The aim is to identify, among 12 crystals of space group P4/mmm, a crystal whose mean nearest-neighbour distance is 2.58 Å within 0.03 Å. Calculations with PET-OMat-S in UPET 0.3.1 are performed on one candidate at a time.

Each candidate's mean atomic mass has been determined previously and is shown below.

| candidate | mean atomic mass (u) |
|---|---|
| NiRuSi4 | 45.4 |
| Mg14FeCuO16 | 22.4 |
| SrMgCl4 | 42.3 |
| Ti3Cu2Mo | 61.1 |
| Sn2SeS | 87.1 |
| TiPbSO2 | 63.8 |
| Sr3Zr2HfO9 | 51.2 |
| Sr2ZrTiO6 | 41.0 |
| CoRh | 80.9 |
| K4Cd2CS2 | 50.8 |
| Ba2CuTeO2 | 83.0 |
| CdSb | 117.1 |

In crystals of space group P4/mmm, a higher mean atomic mass has usually been associated with a larger mean nearest-neighbour distance. This observation, limited to crystals of space group P4/mmm, guides the order in which candidates are examined.

For Sr3Zr2HfO9, the first candidate, the mean nearest-neighbour distance is found to be 2.25 Å. This result is too low, so a crystal with a higher mean atomic mass is taken next: CoRh, whose mean atomic mass is 80.9 u. It gives 2.58 Å. With this value the search is complete, as this crystal meets the requirement.